### A search among crystals that contain gallium for a prescribed band gap

Which of 13 crystals that contain gallium has a band gap of 2.222 eV, within 0.050 eV? To answer this, the band gap is calculated candidate by candidate at the PBE level using SIESTA 5.4.2.

Earlier calculations provide the mean nearest-neighbour distance for every candidate, as summarised in the following table.

| candidate | structure | mean nearest-neighbour distance (Å) |
|---|---|---|
| BaGa2 | P6/mmm | 2.936 |
| Y3GaN4 | P3m1 | 2.173 |
| GaIn4As2N3 | R3m | 2.273 |
| AlGa5P6 | Cm | 2.396 |
| Ga4Te3S | Cmmm | 2.768 |
| TaGa3 | I4/mmm | 2.717 |
| YGaInN3 | I4mm | 2.154 |
| MgZn4GaOs2 | R-3m | 2.643 |
| Ba2TaGaO6 | P4/mmm | 2.164 |
| CaGaSnH | P3m1 | 2.180 |
| Ga2TeN | R-3m | 2.508 |
| YGa2N3 | Immm | 2.161 |
| Ga2O3 | C2/c | 1.892 |

Previous results for crystals that contain gallium reveal an inverse correlation: those with a larger mean nearest-neighbour distance mostly exhibit a smaller band gap. This informs the order of evaluation.

The initial calculation, for Ga2TeN, returns a band gap of 0.000 eV.

With the value too low, a smaller mean nearest-neighbour distance is sought, and Ga2O3 (1.892 Å) is selected. It returns 2.221 eV.

The result agrees with 2.222 eV within the tolerance, so this crystal is the one sought.